### Data on crystals of space group Imm2 that contain oxygen: selection by band gap

A crystal with a band gap of 1.88 eV, to within 0.10 eV, is to be found among 11 crystals of space group Imm2 that contain oxygen. Each candidate is calculated in turn with PBE in SIESTA. The crystal structures had been relaxed with PBEsol before these calculations.

The following table gives the known mean atomic mass of each candidate.

```
candidate   mean atomic mass (u)
SrHfAl2O6                   41.6
HfSiGePbO8                  51.2
SrHfGa2O6                   50.2
Nb2SiO                      57.5
Hf2WSiO8                    58.1
Ta2NbWO8                    63.9
ZrHfSiGeO8                  41.5
ZrHf2SiO8                   50.4
Hf2SiPbO8                   60.0
Mg2Zn3O5                    32.5
BaCaZr2O6                   45.6
```

A trend known from earlier results for crystals of space group Imm2 that contain oxygen was used: a higher mean atomic mass mostly goes with a smaller band gap.

The search begins with SrHfGa2O6, which gives 3.09 eV. A crystal with a higher mean atomic mass is required, as the last value is too high. Hf2WSiO8, whose mean atomic mass is 58.1 u, yields 0.00 eV. The straight line through the two latest results indicates a mean atomic mass of about 53.3 u. Among those left, HfSiGePbO8, at 51.2 u, is nearest. It yields 0.57 eV. The last value lies below the target. Moving to a lower mean atomic mass, ZrHf2SiO8 (50.4 u) is calculated, and 2.60 eV is obtained. The search is concluded without a match. From the results obtained and the rule used to guide the search, the wanted crystal is expected to have a mean atomic mass between 50.4 u and 51.2 u, but none of the untried candidates falls within this interval. The closest value found was that of ZrHf2SiO8, 2.60 eV.